## Search over strain along [110] under uniaxial stress for a target volume per atom in SiGe (zinc blende)

The aim is to determine the strain along [110] under uniaxial stress for which SiGe (zinc blende) attains a volume per atom of 21.53 Å³, within a tolerance of 0.01 Å³. The calculations are carried out in VASP with rSCAN. Calculations are available only at the following settings: -0.5, 0, +0.5 and +1 %.

The initial setting is 0 %, and the corresponding result is 21.42 Å³.

So far the result is too low. It is known that stretching a crystal usually gives it more volume. The search therefore moves to +0.5 %, which yields 21.49 Å³.

Linear estimation from the two latest results suggests a setting of about +0.79 %. The nearest one available, +1 %, returns 21.55 Å³.

Between the neighbouring settings +0.5 % and +1 % the result passes the target of 21.53 Å³, but neither setting comes within the tolerance. The setting +1 % gives the closest value, 21.55 Å³. Interpolating linearly, the target would be reached at roughly +0.83 %.

The runs described above are listed below in the order in which they were carried out.

```
strain (%)  volume per atom (Å³)
0                          21.42
0.5                        21.49
1                          21.55
```